### Finding the share of Ga replaced by Al that gives Ga4BiSb3 (Pmm2) a target density

Calculations with PET-MAD-S 1.6 in UPET are used to find the share of Ga replaced by Al at which Ga4BiSb3 (Pmm2) has a density of 5.6 g/cm³, within 0.1 g/cm³. Runs are available only at the following settings: 0, 25, 50, 75 and 100 %.

The search starts at 100 %, where the result is 4.7 g/cm³. With the first run at an end of the range and its value too low, only one direction is left to explore. The workflow continues with 50 %: 5.3 g/cm³.

The linear estimate from the last two runs is about 25 %. The run at 25 %, the closest available setting, gives 5.6 g/cm³. This value is close enough to the target, and the search stops here.